## Tuning the volume per atom of LaGa2 (P6/mmm) by biaxial strain in the (11-20) plane

The volume per atom of LaGa2 (P6/mmm) is to reach 22.0 Å³, within 0.1 Å³, by choice of the biaxial strain in the (11-20) plane. Runs use PBEsol in CP2K. No settings other than -3.6, -2.4, -1.2 and 0 % are available for runs.

A first run at 0 % yields 23.2 Å³.

So far the result is too high, and because stretching a crystal usually gives it more volume, the search moves to -1.2 %: 22.8 Å³.

A linear estimate through the last two results gives about -3.6 %. Nearest available is -3.6 %: 22.0 Å³.

This is within the tolerance. The search is complete after three runs.